### Searching crystals of space group R3m that contain carbon for a target maximum zone-centre phonon frequency without LO shift

The question is which of 15 crystals of space group R3m that contain carbon reaches a maximum zone-centre phonon frequency without LO shift of 509.6 cm⁻¹, with a tolerance of 10.0 cm⁻¹. PET-MAD-S 1.6 calculations in UPET test one candidate at a time.

From earlier calculations, the mean nearest-neighbour distance of every candidate is already known.

```
candidate  mean nearest-neighbour distance (Å)
ZrNb4C2N3                                2.221
In2Au2C3                                 2.108
HfSi4C5                                  1.911
SrAu4TeC                                 2.539
NbAlC                                    2.096
Ti5W3C4                                  2.104
HfNb4C2N3                                2.213
HfMoSiC                                  2.289
NbWC                                     2.142
Zr2Hf2C3N                                2.299
TaSi4Ge4C                                2.249
Zr3HfCN3                                 2.277
TaWCN                                    2.152
SrLi4TeC                                 2.424
Ge4Pb7C3                                 2.497
```

Earlier results for crystals of space group R3m that contain carbon link mean nearest-neighbour distance and maximum zone-centre phonon frequency without LO shift: where the mean nearest-neighbour distance is larger, the maximum zone-centre phonon frequency without LO shift is mostly lower. This rule guides the search. TaWCN comes first. Its maximum zone-centre phonon frequency without LO shift is 727.2 cm⁻¹. Too high, so the search moves to a larger mean nearest-neighbour distance. Ge4Pb7C3, at 2.497 Å, gives 468.3 cm⁻¹. A linear estimate puts the target near a mean nearest-neighbour distance of 2.442 Å, so SrLi4TeC, the nearest remaining at 2.424 Å, comes next. The result is 513.3 cm⁻¹. Its result matches the target of 509.6 cm⁻¹ within the tolerance, and the search stops after three runs.